# Identifying one of the sheets that contain bismuth with a specified effective electron mass

Among 8 sheets that contain bismuth, a crystal with an effective electron mass of 0.09 mₑ is sought, within a tolerance of 0.01 mₑ. Each candidate is calculated in turn, with r2SCAN+D3(BJ) in the unnamed plane-wave code. The band gap of each candidate is known from earlier calculations and is listed below.

| candidate | form | band gap (eV) |
|---|---|---|
| BiSbS2I2 | 2 layers | 1.961 |
| GeBiTe3 | single layer | 1.364 |
| Bi3SbTe6 | single layer | 1.158 |
| LuBiS2O | single layer | 0.988 |
| SiBiTe3 | 3 layers | 1.267 |
| Bi2Te3 | 3 layers | 0.745 |
| Bi2Sb2Te5Se | single layer | 0.918 |
| Bi3SbTe3Se3 | single layer | 1.107 |

In earlier work on sheets that contain bismuth, crystals with a larger band gap have mostly shown a larger effective electron mass. The next candidate is chosen with this in mind.

The search began with Bi3SbTe3Se3. Its effective electron mass came out as 0.12 mₑ. The value lies above the target. The next calculation was for LuBiS2O, which has a smaller band gap (0.988 eV), and the result was 0.13 mₑ. The result for LuBiS2O moved away from the target, contrary to the rule of thumb. The band gap is evidently not the sole factor. The search continues. As the value is too high, the search moved to a smaller band gap, choosing Bi2Te3 (0.745 eV). The calculation gave 0.10 mₑ. This identifies the crystal in question, and no further candidates were examined.